Among 13 crystals of space group Im-3m, the search looks for one whose formation energy comes to -2.13 eV/atom, give or take 0.10 eV/atom, calculating candidates one by one with PBE+U in VASP 6.6.1.

For every candidate, the volume per atom is known from previous calculations, as the following table shows.

| candidate | volume per atom (Å³) |
|---|---|
| Eu3Ni6Si2 | 16.5 |
| Ni3BiF12 | 15.9 |
| Eu6Ag16C | 22.5 |
| Eu3Ga2Ni6 | 17.1 |
| Ni3PF12 | 13.9 |
| Cr3SbF12 | 16.3 |
| Ba4NaV3O12 | 13.3 |
| Eu3Ni6Au2 | 17.8 |
| Ni3NF12 | 13.7 |
| Li2Eu3Ni6 | 16.7 |
| Rb4ZnNi3F12 | 14.2 |
| Ni3AsF12 | 14.4 |
| Ni3SbF12 | 15.2 |

For crystals of space group Im-3m, previous calculations show that those with a larger volume per atom usually also have a higher formation energy, and the search makes use of this trend.

The calculation begins with Eu3Ni6Si2 and returns -0.32 eV/atom. The value lies above the target. A smaller volume per atom is needed, and Ba4NaV3O12, with 13.3 Å³, gives -2.77 eV/atom. A linear estimate places the target at a volume per atom of around 14.1 Å³, so the next candidate is Rb4ZnNi3F12, whose volume per atom is 14.2 Å³. It gives -2.68 eV/atom. That is too low, so the next candidate should have a larger volume per atom: Ni3SbF12, with 15.2 Å³. It gives -2.27 eV/atom. Joining the last two results with a straight line points to a volume per atom of about 15.5 Å³. Among those still untried, Ni3BiF12 (15.9 Å³) is nearest, and its result is -2.07 eV/atom. The result sits close enough to the target to settle the matter, and the search ends with this crystal after five runs.